**Tuning the volume per atom of MgGeN2 (R-3m) by biaxial strain in the (0001) plane**

At which biaxial strain in the (0001) plane does the volume per atom of MgGeN2 (R-3m) come to 9.77 Å³? The tolerance is 0.03 Å³. Runs are done with PBEsol in VASP. Calculations can be done for -2, -1, 0, +1 and +2 % and for no other settings.

At +1 %, the first calculation gives 9.62 Å³.

Stretching a crystal usually gives it more volume. The value so far is too low. So +2 % is tried next. It gives 9.79 Å³. The value is within the tolerance. The target was 9.77 Å³. Runs made: two runs.